The biaxial strain in the (0001) plane is adjusted until the band gap of Cd2TeSe (R3m) lies within 0.005 eV of 0.177 eV. Each run uses PBE+D3(BJ) as implemented in CP2K. The search is restricted to -1, 0, +1 and +2 %, since runs are possible at these settings alone.

A first calculation is made at 0 %. It yields 0.210 eV. The result lies above the target. To find the direction, a second run follows at +2 %, giving 0.284 eV. A linear estimate from the last two results points to about -0.9 %. The run at -1 %, the closest available setting, gives 0.175 eV. This result lies within the tolerance, so the search ends here.